This memo describes a search for the pressure at which Cu5Ir (R-3m) has a volume per atom of 13.148 Å³, within 0.050 Å³. Each run is a calculation with MACE-MPA-0 in MACE 0.3.16. Calculations can be run only at the following settings: 0, 1.5, 3 and 6 GPa.

The first run, at 0 GPa, gives 13.579 Å³. The value so far is too high. Since pressure lowers the volume per atom, the next run moves to 1.5 GPa, which gives 13.428 Å³. From the last two runs, a linear estimate places the target near 4.3 GPa. The run at 3 GPa, the nearest available setting, gives 13.287 Å³. The last step went the right way but not far enough, so the next run is at 6 GPa, further on. It gives 13.031 Å³. No available setting meets the tolerance. The target of 13.148 Å³ lies between the results for the neighbouring settings 3 GPa and 6 GPa, but neither result is close enough. The nearer one is 6 GPa, at 13.031 Å³. A straight line between the two results reaches 13.148 Å³ at about 4.6 GPa.